The question here is which pressure gives Cu (fcc) a density of 9.79 g/cm³, within 0.03 g/cm³. I calculated it with PBEsol in VASP 6.6.1. The only settings available for runs are 0, 3, 6, 9 and 12 GPa.

First run: 0 GPa, result 9.31 g/cm³.

The result so far is too low. Since pressure raises the density, I moved to 6 GPa, which gives 9.62 g/cm³.

Drawing a straight line through the last two results puts the target near 9.3 GPa. So next is 9 GPa, giving 9.77 g/cm³.

That is within the tolerance, so the search ends here.